Using PBEsol in Quantum ESPRESSO, we will calculate the c-axis phonon-limited electron mobility at 300 K of 10 crystals of space group P-3m1 one by one until we find one at 532 cm²/(V s), allowing a deviation of 20 cm²/(V s). For the mobility, the bands were fitted to HSE06 in VASP, and the electron–phonon couplings come from a GGA in Quantum ESPRESSO.

From earlier calculations we already know the effective electron mass of each candidate. The table lists them.

\begin{tabular}{lr}
\hline
candidate & electron mass (mₑ) \\
\hline
Zr2SN2 & 0.42 \\
Y2InN3 & 0.42 \\
Al2GaN3 & 0.35 \\
Al2InN3 & 0.36 \\
Sc2GaN3 & 0.38 \\
MgAl2C2 & 0.36 \\
Sc2AlN3 & 0.29 \\
ScIn2N3 & 0.16 \\
CaMg2N2 & 0.22 \\
Sc2InN3 & 0.52 \\
\hline
\end{tabular}

What do earlier results for crystals of space group P-3m1 tell us? Mostly, a larger effective electron mass goes together with a lower c-axis phonon-limited electron mobility at 300 K, and we will let this guide the choice.

1. First on the list is Sc2InN3, which gives a c-axis phonon-limited electron mobility at 300 K of 178 cm²/(V s).
2. This is too low, so a crystal with a smaller effective electron mass is taken next: Zr2SN2, with 0.42 mₑ. It gives 127 cm²/(V s).
3. Here Zr2SN2 breaks the rule of thumb, since its result lies further from the target. This shows that effective electron mass is not everything, so we keep searching. Because the result is too low, we choose Sc2AlN3, whose effective electron mass of 0.29 mₑ is smaller. Its result is 575 cm²/(V s).
4. Because the result is too high, we choose Al2GaN3, whose effective electron mass of 0.35 mₑ is larger. Its result is 536 cm²/(V s).

This crystal matches the target, which ends the search after four runs.